### A search of crystals that contain lead for a given formation energy

Among 10 crystals that contain lead, one is to be found whose formation energy equals -0.4320 eV/atom within a tolerance of 0.0300 eV/atom. The candidates are calculated one after another, with PET-OMat-S in UPET.

The mean nearest-neighbour distance of each candidate is known from earlier calculations and is listed in the table below.

\begin{tabular}{lrr}
\hline
candidate & structure & mean nearest-neighbour distance (Å) \\
\hline
La5Pb3Br & P6\_3/mcm & 3.29 \\
YRu3Pb2 & P6/mmm & 2.83 \\
SnPb2SeS2 & I4/mmm & 2.98 \\
Ca2Pb & antifluorite & 3.31 \\
Co3PbN & Pm-3m & 2.13 \\
Sn3PbS4 & Pm-3m & 2.95 \\
Na4Au3PdPb4 & C222 & 2.96 \\
Pb5Te4Se & C2/m & 3.21 \\
FeMoPbP & Pm & 2.43 \\
Cr3Mo3Pb2 & R32 & 2.61 \\
\hline
\end{tabular}

The selection is guided by earlier results for crystals that contain lead, in which a larger mean nearest-neighbour distance mostly accompanies a lower formation energy.

For La5Pb3Br, taken first, the formation energy comes out as -0.8848 eV/atom.

The value lies below the target. A candidate with a smaller mean nearest-neighbour distance is therefore needed, and Sn3PbS4, with 2.95 Å, is calculated, giving -0.4518 eV/atom.

Since the target of -0.4320 eV/atom is met within the tolerance, this crystal is taken as the answer.